Which of these 11 crystals that contain aluminium has an effective hole mass of 0.79 mₑ, within 0.03 mₑ? We find out by running LAK in VASP on one candidate at a time. Before these calculations, we relax the crystal structures with a different method, PBEsol.

We know the band gap of every candidate from earlier calculations. The table shows them.

| candidate | structure | band gap (eV) |
|---|---|---|
| AlGa6InN8 | Cm | 2.31 |
| Al2CdTe2Se2 | C2 | 2.35 |
| Al5InAs2P4 | Cm | 2.36 |
| AlGaInAs3 | P3m1 | 1.01 |
| YAl2InN4 | R3m | 1.86 |
| AlGa2N3 | Imm2 | 3.38 |
| AlN | wurtzite | 5.34 |
| Al4BiSb3 | Cm | 1.22 |
| Al3BN4 | Pm | 5.30 |
| YAl4InN6 | P3m1 | 2.29 |
| AlGa2AsP2 | P3m1 | 1.95 |

Here the band gap helps us. For crystals that contain aluminium, earlier results show that a larger band gap mostly means a larger effective hole mass, so we pick candidates accordingly. First up is Al2CdTe2Se2. It comes out at 0.39 mₑ. The result is below the target, so we go for a larger band gap. With Al3BN4, at 5.30 eV, we get 0.84 mₑ. Since we're above the target, we try AlGa2N3, with its smaller band gap of 3.38 eV. It gives 0.53 mₑ. Here the search comes up empty. The rule and the data so far tell us to look for a band gap between 3.38 eV and 5.30 eV. We go through the remaining candidates, and none of them lies there. Of all the results, the value for Al3BN4, 0.84 mₑ, comes nearest.